## The mean nearest-neighbour distance of BaSrO2 (P4/mmm) and the pressure needed to reach a given value

For BaSrO2 (P4/mmm), we look for the pressure that brings the mean nearest-neighbour distance to 2.673 Å, allowing a deviation of 0.006 Å, and we do so by running rigid-ion Morse calculations in LAMMPS 22 Jul 2025. Here the choice is limited: a run can be performed at 0, 3, 6 and 12 GPa, and at no other setting.

The search opens with a run at 3 GPa, which gives 2.632 Å. To correct a value that is too low, we use the fact that pressure usually brings the atoms closer together. It points to 0 GPa as the next setting, for which we find 2.670 Å. The result therefore lies close enough to the target of 2.673 Å, and we stop after two runs.